Which pressure gives RbN3 (P4/mmm) the right band gap

At which pressure does RbN3 (P4/mmm) reach a band gap of 4.219 eV, within 0.008 eV? We answer that by running r2SCAN calculations in VASP. We can only run it at 0, 4, 8 and 12 GPa, so those are the settings to pick from.

First try: 0 GPa, which gives 4.237 eV.

Here the first run already used the outermost setting and landed too high. With only one side left to try, we take 8 GPa, and the result is 4.195 eV.

The linear estimate from the last two runs puts the target at about 3.4 GPa. At 4 GPa, the nearest option, we get 4.233 eV.

Neither 4 GPa nor 8 GPa gets within the tolerance of the target, even though 4.219 eV falls between their results and there is no setting in between. Of the two, 4 GPa comes closest, at 4.233 eV. Drawing a line between them, we'd expect to reach the target near 5.5 GPa.